Search among 11 films with (11-20) faces for a surface energy of 0.731 J/m², tolerance 0.070 J/m². Each candidate run separately with PET-MAD-S 1.6 in UPET.

Earlier calculations give the mean nearest-neighbour distance of each candidate. They are listed below.

| candidate | crystal structure | film | mean nearest-neighbour distance (Å) |
|---|---|---|---|
| MoSiC2(11-20) | R3m | 6.2 Å | 1.87 |
| In5As2P3(11-20) | R3m | 4.3 Å | 2.53 |
| NbSiC2(11-20) | R3m | 9.6 Å | 1.91 |
| ZnSe(11-20) | wurtzite | 4.0 Å | 2.37 |
| AlN(11-20) | P6_3/mmc | 8.3 Å | 1.88 |
| KYS2(11-20) | R-3m | 8.1 Å | 2.76 |
| Mo2C(11-20) | P-3m1 | 7.7 Å | 2.06 |
| ZnAl4Pd(11-20) | R-3m | 6.2 Å | 2.52 |
| SrPdP(11-20) | P6_3/mmc | 10.2 Å | 2.60 |
| AlGaInP3(11-20) | P3m1 | 4.0 Å | 2.33 |
| SrCaF4(11-20) | R-3m | 4.0 Å | 2.28 |

Among films with (11-20) faces, earlier results link a larger mean nearest-neighbour distance to a lower surface energy in most cases. The choice follows this.

Run 1 is MoSiC2(11-20). Its surface energy comes out at 2.057 J/m². The value is too high. With a larger mean nearest-neighbour distance of 2.33 Å, AlGaInP3(11-20) is next and gives 0.664 J/m². That matches the target of 0.731 J/m². This is the crystal we looked for.